At which thickness of a film with (100) faces does the electron affinity of BeO (P4_2/mnm) come to 1.197 eV, within 0.007 eV? To answer this, PBE calculations are run in Quantum ESPRESSO at several settings. Calculations are possible at 4.6, 7, 9.3 and 11.6 Å. Settings in between these values are not covered.

The starting point is 11.6 Å, and the result there is 1.183 eV. Because the first run was made at an extreme setting and came out too low, every remaining choice lies on one side of it. The workflow therefore moves to 9.3 Å, and this run returns 1.200 eV. That is close enough to the target of 1.197 eV, and the search stops after two runs.